Which of 12 crystals of 5 elements has a formation energy of −2.31 eV/atom, within 0.10 eV/atom? We calculated the formation energy one candidate at a time with PBEsol in VASP 6.6.1.

From earlier calculations, the candidates have the following values of volume per atom.

```
candidate               volume per atom (Å³)
Al5CoCuPt2Ir (Pm)                     13.234
Mg3Zn2BeCd2S8 (Cmm2)                  20.964
Sr2Ti2Sb2OF2 (I4/mmm)                 19.187
Al2Ga2SbAsP2 (P-4)                    22.815
Ba4TaNbRu2O12 (I4/mmm)                13.091
YTaSiGeO8 (I-4m2)                     11.439
AlGaIn2Sb2As2 (Cm)                    28.494
SrMgMoPbO6 (I-4)                      12.320
MgZn5TeSe3S2 (Pm)                     22.763
Ti2MnAl2FePt2 (P-4m2)                 13.432
CaZrTiPbO6 (F-43m)                    12.778
Cd2Ag4GeSnS8 (Pm)                     22.999
```

Earlier results for crystals of 5 elements show that those with a larger volume per atom mostly have a higher formation energy, which guides the choice among these candidates.

We started with Cd2Ag4GeSnS8, which gives −0.35 eV/atom. The value is above the target, and the next candidate therefore has a smaller volume per atom. For SrMgMoPbO6, with 12.320 Å³, the result is −2.34 eV/atom. At −2.34 eV/atom, SrMgMoPbO6 meets the target, which completes the search.